## A target linear thermal expansion coefficient at 300 K among crystals of three elements

We seek a crystal among 15 crystals of three elements with a linear thermal expansion coefficient at 300 K of 12.17 ×10⁻⁶/K, within 1.00 ×10⁻⁶/K. The linear thermal expansion coefficient at 300 K is computed for one candidate at a time. The calculations use PET-OMAD-S in UPET. Earlier calculations give the shear modulus of each candidate. The table lists these values.

```
candidate,structure,shear modulus (GPa)
K2PtCl4,P4/mmm,9
SrWO4,I4_1/a,30
AlGa2N3,P3m1,104
NiAsSe,P2_13,56
Ga2InP3,Imm2,37
Cu4I3Br,P-43m,15
MgTiSe3,R-3,26
Hf3SiO8,Immm,105
Ga3InSb4,P-4m2,24
AlCuSe2,I-42d,27
HfTaC2,R-3m,171
ScAlIr2,P4/mmm,102
SnPbTe2,R-3m,22
Mg4Ag3Au,Im-3m,29
Zr4C3N,Pm-3m,154
```

Earlier results for crystals of three elements show a pattern. Those with a higher shear modulus mostly have a smaller linear thermal expansion coefficient at 300 K. This guides the choice.

Ga2InP3 is calculated first. Its linear thermal expansion coefficient at 300 K is 5.14 ×10⁻⁶/K.

The value is too low. We choose K2PtCl4, whose shear modulus is lower, at 9 GPa. It returns 43.44 ×10⁻⁶/K.

Draw a straight line through the last two points. It meets the target near a shear modulus of 32 GPa. SrWO4 is closest, at 30 GPa, and yields 11.52 ×10⁻⁶/K.

This matches the target of 12.17 ×10⁻⁶/K. The crystal sought is found after three runs.